The mean nearest-neighbour distance of AgBr (rock salt) depends on the share of Ag replaced by Na. We look for the share of Ag replaced by Na at which it equals 2.88 Å, within 0.01 Å. All runs use PBEsol in GPAW. The calculations are limited to the settings 0, 50, 75 and 100 %.

Step 1: run at 75 %. The value is 2.92 Å. This is too high. One run alone does not tell us which way to go, so we try 50 %. It gives 2.88 Å. This is within the tolerance. The search ends here.